## Target ionisation energy: a search among films that contain potassium

We are looking among 10 films that contain potassium for one with an ionisation energy of 4.90 eV, give or take 0.10 eV. Candidates are calculated one by one with PBEsol in GPAW 26.7.0.

We already have the band gap of every candidate from earlier calculations. The table sums it up.

```
candidate	crystal structure	film	band gap (eV)
K2Be2AsP(11-20)	P-6m2	3.8 Å	1.624
K4NiPtH4(110)	P4/mmm	11.4 Å	0.261
KNa2I3(001)	–	10 Å, Na at the surface	3.475
KGaF4(100)	I-4m2	11.2 Å	4.900
K2Sn2SbAs(10-10)	–	7 Å, Sb at the surface	0.324
RbK5Cl6(010)	C2/m	6.7 Å	4.136
KF(110)	rock salt	5.6 Å	4.485
K2PtH4(100)	I4/mmm	14.2 Å	2.440
K4TeSe(11-20)	R-3m	5.6 Å	1.913
KHS(010)	P2_1/m	4.9 Å	3.192
```

Earlier results for films that contain potassium show that a larger band gap mostly goes with a higher ionisation energy. We use that to guide the choice. The first candidate is K4TeSe(11-20), and its ionisation energy comes out at 3.61 eV. Too low. Next is KNa2I3(001), whose band gap is larger at 3.475 eV, and it gives 6.15 eV. Linear estimate from the last two results: a band gap of about 2.706 eV. Among the candidates left, K2PtH4(100) is closest (2.440 eV) and gives 4.97 eV. This crystal fits the requirement, which wraps up the search after three runs.